For BaSr2Ru3O9 (Cmmm), the biaxial strain in the (100) plane giving a density of 6.86 g/cm³ within 0.02 g/cm³ is located with PBE calculations in VASP 6.6.1. Computations were restricted to -4.5, -3, -1.5 and 0 %.

Starting at 0 %, the result is 6.61 g/cm³.

−1.5 % is chosen next because the value is too low and stretching a crystal usually lowers its density. It gives 6.73 g/cm³.

From a straight line through the last two results, the target lies at about −3.1 %. We run at −3 %, the nearest setting available, and obtain 6.85 g/cm³.

The result matches the target of 6.86 g/cm³ within tolerance, and no further runs are needed.